Volume per atom of RuSi (P2_13) as a function of biaxial strain in the (001) plane

We sought the biaxial strain in the (001) plane at which the volume per atom of RuSi (P2_13) reaches 13.143 Å³ within 0.010 Å³, using PBE calculations in GPAW 26.7.0. Calculations are available only at the following settings: -2.25, -1.5, -0.75 and 0 %.

The search started at 0 % with a result of 13.307 Å³.
Because stretching a crystal usually gives it more volume, a value that is too high indicates on which side the target lies. The next run was therefore made at -1.5 % and yielded 13.140 Å³.
With the target of 13.143 Å³ reproduced within the tolerance, the search is complete.
The exact target of 13.143 Å³ corresponds, by interpolation between the runs, to about -1.473 %.